Task: find the strain along [001] under uniaxial stress at which the Fermi velocity of LiZr2Hf (Pmm2) reaches 2.40 ×10⁵ m/s, within 0.01 ×10⁵ m/s. Calculations with PW91 in VASP 6.6.1 answer this. Crystal structures were relaxed beforehand with PBEsol. The answer must come from runs at -1.5, -0.75, 0, +0.75 and +1.5 %, since these are the only settings that can be computed.

At 0 %, the result is 2.46 ×10⁵ m/s. Above target, direction unknown. Next run at -0.75 %: 2.43 ×10⁵ m/s.

The last two runs, joined by a straight line, meet the target at roughly -1.50 %. The next run is at -1.5 %: 2.40 ×10⁵ m/s. The target is met within the tolerance, which ends the search.